This section seeks, among 10 crystals of two elements, a crystal whose band gap equals 5.920 eV to within 0.200 eV, with each candidate calculated in turn using RPBE as implemented in Quantum ESPRESSO 7.5. Before these calculations were carried out, the crystal structures had been relaxed with a different method, PBEsol.

Each candidate's mean atomic mass is available beforehand and is given in the following table.

| candidate | structure | mean atomic mass (u) |
|---|---|---|
| SiO2 | P6_222 | 20 |
| Ta2C | Pbcn | 125 |
| ZnS | zinc blende | 49 |
| ZrO2 | Pbcn | 41 |
| WO3 | P-42_1m | 58 |
| SiO2 | P3_121 | 20 |
| SiO2 | fluorite | 20 |
| IrRu4 | Cm | 119 |
| ZrCo2 | cubic Laves | 70 |
| Ta2Ag | CdI2 type | 157 |

Earlier results for crystals of two elements show that those with a higher mean atomic mass mostly have a smaller band gap, and this trend guides the choice of candidates. The first crystal calculated is ZrO2, which gives 3.907 eV. This falls short of the target, and the search therefore turns to a crystal with a lower mean atomic mass, namely SiO2 (P6_222) (20 u). Its result is 5.906 eV. The search therefore ends with this crystal, which matches the target of 5.920 eV after two runs.